Determination of the biaxial strain in the (001) plane at which TiCoSb (half-Heusler) attains a target minimum optical phonon frequency

The biaxial strain in the (001) plane at which the minimum optical phonon frequency of TiCoSb (half-Heusler) reaches 221.46 cm⁻¹, within 1.00 cm⁻¹, was sought by calculations at the PBEsol level with VASP 6.6.1. No runs can be carried out except at 0, +0.8, +1.6 and +2.4 %.

The starting point was 0 %, for which 238.31 cm⁻¹ was found.

A value above the target was obtained in the first run, which used a setting at one end of the range. The search is therefore continued on the one remaining side, with +0.8 %. The result is 230.21 cm⁻¹.

Drawing a straight line through the last two points yields about +1.66 % for the target. The next run was therefore performed at +1.6 %, giving 221.88 cm⁻¹.

This lies within the tolerance, and the search is ended.